In this example we had 11 crystals of space group P4/mmm and wanted to find one with a density of states near the Fermi level of 0.730 states/eV per atom, within 0.020 states/eV per atom. We calculated the density of states near the Fermi level with rMS-RPBEl in VASP, one candidate at a time. The table below lists the mean atomic mass of each candidate, which was already known before the search.

\begin{tabular}{lr}
\hline
candidate & mean atomic mass (u) \\
\hline
TaFePb2O6 & 75 \\
Al4Ni3Ru & 48 \\
TaIr & 187 \\
TaMo2 & 124 \\
In4NiAg & 104 \\
SrCuO2 & 46 \\
TiAlAg2 & 73 \\
TaRh & 142 \\
TaRuPb2O6 & 79 \\
TiAlCu2 & 50 \\
In4NiPd & 104 \\
\hline
\end{tabular}

From earlier results we knew that, for crystals of space group P4/mmm, the density of states near the Fermi level mostly rose with the mean atomic mass. So when we needed a higher density of states near the Fermi level, we looked at candidates with a higher mean atomic mass.

1. We began with TiAlCu2 and obtained a density of states near the Fermi level of 0.479 states/eV per atom.
2. Since the value was too low, the next candidate needed a higher mean atomic mass. We took In4NiAg (104 u), which gave 0.363 states/eV per atom.
3. Here the rule of thumb failed: the result for In4NiAg was further from the target than before. Other things besides the mean atomic mass played a part, so we went on. Since the value was too low, the next candidate needed a higher mean atomic mass. We took TaIr (187 u), which gave 0.713 states/eV per atom.

The value lay within the tolerance, so this crystal was the one, and the search was complete after three runs.